To identify a crystal with an effective electron mass of 0.089 mₑ (tolerance 0.010 mₑ) among 12 crystals that contain nitrogen, candidates were calculated sequentially with PBE in SIESTA. The calculations were performed on structures previously relaxed with PBEsol. Values of minimum direct gap for each candidate, from earlier calculations, are listed below.

```
candidate,structure,minimum direct gap (eV)
YAl4Ga3N8,Pm,2.70
RbScH8N4,P4/n,3.20
Sn3N4,Fd-3m,0.49
Si3Ge3N8,Cc,3.62
YSc2GaN4,I-4m2,0.59
Si5PbN8,Pm,1.91
Mg2GeSnN4,Pc,1.92
Sc4GaN5,C2/m,1.28
Sc3GaN4,C2/m,1.30
LaMg2TaN4,I-4m2,0.60
Y6ScInN8,C2/m,0.71
Y2GaBN4,P3m1,1.25
```

Earlier results show that effective electron masses of crystals that contain nitrogen mostly rise with their minimum direct gaps. The choice of candidates follows this.

Starting with Mg2GeSnN4, the result is 0.197 mₑ. Since the value is above the target, Y2GaBN4 is chosen next for its smaller minimum direct gap of 1.25 eV. It yields 0.213 mₑ. The result for Y2GaBN4 does not follow the trend in minimum direct gap. The search is continued with this in mind. Since the value is above the target, Sn3N4 is chosen next for its smaller minimum direct gap of 0.49 eV. It yields 0.084 mₑ. This meets the target of 0.089 mₑ, so the search ends with this crystal after three runs.